Let me now determine at which share of Sn replaced by Pb the lattice parameter c of Si3Ge8Sn3 (Cm) equals 12.674 Å to within 0.010 Å. I calculate it with PBE, running GPAW. For this question I work with the settings 0, 33.3, 66.7 and 100 % only, because those are the ones at which a run can be done.

To start, I take 0 % and get 12.538 Å. My first run used a setting at one end of the range, and the value came out too low. That leaves settings on one side only, so I try 66.7 % next, which gives 12.739 Å. From a straight line through the two latest points I estimate about 45 %. So I run at 33.3 %, the nearest setting available, and find 12.677 Å. This is close enough to the target of 12.674 Å, and the search ends after three runs.